# A search over the strain along [001] under uniaxial stress for a target density of CsSnI3 (cubic perovskite)

At which strain along [001] under uniaxial stress does CsSnI3 (cubic perovskite) attain a density of 4.35 g/cm³ within 0.01 g/cm³? I address this question with r2SCAN in GPAW. Calculations were feasible at -2, -1, 0, +1 and +2 % and at no other setting.

A first calculation at 0 % results in 4.31 g/cm³. At this point my result was too low. It is known that stretching a crystal usually lowers its density, so the next setting I chose was −2 %, and it yielded 4.38 g/cm³. A straight line through the last two runs reaches the target at about −1.1 %. The nearest available setting is −1 %, which gives 4.35 g/cm³. This matches the target of 4.35 g/cm³ within the tolerance, so I stopped the search after three runs.